Selection of a crystal with a target band gap from crystals that contain lithium

This section describes a search among 15 crystals that contain lithium for a band gap of 3.9 eV, with a tolerance of 0.1 eV. Calculations are performed with LAK in VASP 6.6.1, one candidate at a time. The geometries are those obtained from an earlier relaxation with PBEsol.

The mean atomic mass of each candidate is already known and is listed in the following table.

\begin{tabular}{lrr}
\hline
candidate & structure & mean atomic mass (u) \\
\hline
LiCuO2 & C2/m & 25.6 \\
LiMg2Co3O8 & R3m & 25.7 \\
LiAgCS3 & Cc & 37.2 \\
Li4VInO6 & Cm & 24.1 \\
LiGa2Ir & Heusler & 84.7 \\
Sr2Li2AlSn & P6\_3mc & 55.8 \\
LiBTeSe & Pmm2 & 56.1 \\
LiSe2C & P2\_1/c & 44.2 \\
LiBSe2 & Cm & 43.9 \\
Li2PdPbO4 & I-4m2 & 48.9 \\
LiBTeS & Pmm2 & 44.4 \\
Li6HS2I & C2 & 23.4 \\
KLiBi2O6 & R3 & 56.0 \\
KLiI2O8 & R-3m & 35.7 \\
LiAsO3 & R-3c & 26.0 \\
\hline
\end{tabular}

The choice of candidates is guided by earlier results for crystals that contain lithium, in which a higher mean atomic mass mostly goes with a smaller band gap.

1. The calculation of LiBSe2 is carried out first and gives 0.0 eV.
2. This result is below the target, so a crystal with a lower mean atomic mass is taken next: Li6HS2I, whose mean atomic mass is 23.4 u. It gives 3.8 eV.

With this result inside the tolerance, the crystal is identified as the one sought, after two runs.